Which of 8 crystals that contain hafnium has a formation energy of -0.63 eV/atom, within 0.10 eV/atom? We calculated the formation energy with LDA in GPAW, one candidate at a time. The mean nearest-neighbour distance of each candidate, known from earlier calculations, is listed in the following table.

| candidate | structure | mean nearest-neighbour distance (Å) |
|---|---|---|
| Hf2Hg | I4/mmm | 2.996 |
| Hf4Nb | P-3m1 | 2.950 |
| HfGeO4 | P-4m2 | 1.934 |
| HfAlAu | half-Heusler | 2.673 |
| HfO2 | I4_1/amd | 2.039 |
| Hf2TiC3 | P-3m1 | 2.229 |
| HfSiSnO6 | P2 | 1.750 |
| HfSnO3 | R3m | 2.043 |

Among crystals that contain hafnium, a larger mean nearest-neighbour distance has mostly been found together with a higher formation energy in earlier results, and the selection of candidates was guided accordingly. For HfSiSnO6, the first candidate, the calculation yields -2.64 eV/atom. With the value below the target, the search moved to Hf2TiC3, a crystal with a larger mean nearest-neighbour distance (2.229 Å), which gives -0.95 eV/atom. To raise the result, we selected a crystal with a larger mean nearest-neighbour distance: HfAlAu, at 2.673 Å. Its calculation yields -0.59 eV/atom. With the tolerance met, this crystal is identified as the one sought.